Identifying a crystal among crystals that contain silicon with a required minimum optical phonon frequency

Among 12 crystals that contain silicon, a crystal with a minimum optical phonon frequency of 274.5 cm⁻¹, within 8.0 cm⁻¹, is sought. The candidates are calculated individually with PBE in GPAW.

Previous calculations give the following bulk moduli for the candidates.

```json
[
  {"candidate": "Si6SnC", "structure": "R3m", "bulk modulus (GPa)": 92},
  {"candidate": "MoSiGe", "structure": "Cmcm", "bulk modulus (GPa)": 183},
  {"candidate": "SiGe", "structure": "Cm", "bulk modulus (GPa)": 75},
  {"candidate": "Si3SnC4", "structure": "P-43m", "bulk modulus (GPa)": 187},
  {"candidate": "W2Si3Ge", "structure": "P4mm", "bulk modulus (GPa)": 206},
  {"candidate": "Si3GeSn2", "structure": "P3m1", "bulk modulus (GPa)": 60},
  {"candidate": "MgSiO3", "structure": "R3c", "bulk modulus (GPa)": 214},
  {"candidate": "SnSiO4", "structure": "C222_1", "bulk modulus (GPa)": 13},
  {"candidate": "Si2Ge3Sn", "structure": "Imm2", "bulk modulus (GPa)": 64},
  {"candidate": "TaSiC2", "structure": "P3m1", "bulk modulus (GPa)": 197},
  {"candidate": "Si3Ge2Sn", "structure": "Imm2", "bulk modulus (GPa)": 68},
  {"candidate": "Mg2Si", "structure": "antifluorite", "bulk modulus (GPa)": 55}
]
```

In earlier results for crystals that contain silicon, the bulk modulus and the minimum optical phonon frequency mostly rise together, so that a higher bulk modulus tends to accompany a higher minimum optical phonon frequency. This informs the choice of candidate.

Si6SnC is calculated first. Its minimum optical phonon frequency is 100.9 cm⁻¹. Since the value falls short of the target, the next candidate has a higher bulk modulus. This is MgSiO3 (214 GPa), which yields 269.6 cm⁻¹. Since the value is sufficiently close to the target of 274.5 cm⁻¹, this is the crystal that was being looked for. The search required two runs.